# Search among films that contain sulfur for a specified electron affinity

The aim is to identify which of 9 films that contain sulfur has an electron affinity of 1.70 eV, within 0.10 eV. The electron affinity is calculated for one candidate at a time with HSE06 in Quantum ESPRESSO 7.5. The crystal structures used here had previously been relaxed with r2SCAN.

The following values of band gap were taken from earlier calculations on the candidates.

| candidate | crystal structure | film | band gap (eV) |
|---|---|---|---|
| ZrS2(100) | Pca2_1 | 12.8 Å | 2.0 |
| Ba2S3(110) | I4_1md | 8.3 Å | 3.2 |
| LaCuSO(100) | P4/nmm | 7.9 Å | 2.8 |
| MgNb2S4(001) | Pnnm | 8.4 Å | 0.6 |
| NaHS(100) | P2_1/m | 11.3 Å | 4.0 |
| Zr2HfS6(10-10) | P-3m1 | 8.1 Å | 2.0 |
| CaSO4(001) | Cmcm | 7.0 Å | 7.1 |
| SrS(001) | rock salt | 17.9 Å | 3.5 |
| HgS(10-10) | wurtzite | 14.4 Å | 0.9 |

The choice of candidates is guided by earlier results for films that contain sulfur, in which a larger band gap mostly goes with a smaller electron affinity.

A first calculation for Ba2S3(110) gave an electron affinity of 1.85 eV.

Since the value was above the target, SrS(001) was tried next, with a larger band gap of 3.5 eV. The result was 1.68 eV.

The value falls within the tolerance, so the search was stopped at this crystal.